The target is a volume per atom of 17.334 Å³ for ThCr2Si2 (I4/mmm), within 0.030 Å³. The setting to vary is biaxial strain in the (001) plane. Each run uses PBEsol in the unnamed code. The settings at which a calculation may be performed are restricted to 0, +1, +2 and +3 %.

The first run is at +1 %. It gives 16.956 Å³.

So far the result was too low. It is known that stretching a crystal usually gives it more volume. That pointed to +3 % as the next setting. The run gave 17.337 Å³.

The target is 17.334 Å³, and this is within the tolerance. We stop here.

An interpolation between the runs gives a setting of about +2.98 % for exactly 17.334 Å³.